Out of 10 crystals of space group P3m1 that contain carbon, one with a transverse speed of sound of 4.18 km/s is wanted, within 0.10 km/s. The transverse speed of sound of each candidate is calculated separately, with SevenNet-l3i5 in SevenNet. The table below lists the mean atomic mass of each candidate, which is already known.

```
candidate    mean atomic mass (u)
Nb2GeC                         68
Ti3V3Al2C4                     33
Si7SnC8                        26
NbGeC2                         47
Ti3Ta3Al2C4                    66
TiTa2Nb5C4                     77
TaGeSnC                        96
Ti3Nb3Al2C4                    44
Ti3Nb3Si2C4                    44
Ta2GeC                        112
```

In earlier results for crystals of space group P3m1 that contain carbon, the mean atomic mass and the transverse speed of sound mostly move in opposite directions, so that a higher mean atomic mass tends to mean a lower transverse speed of sound. The candidates are picked with this in mind.

We start with TiTa2Nb5C4, which gives 2.96 km/s.

This is too low, so the next candidate has a lower mean atomic mass: NbGeC2, whose mean atomic mass is 47 u. It gives 3.38 km/s.

That is too low. A candidate with a lower mean atomic mass is needed, so Ti3V3Al2C4 (33 u) comes next and gives 4.15 km/s.

This is the crystal the search was looking for.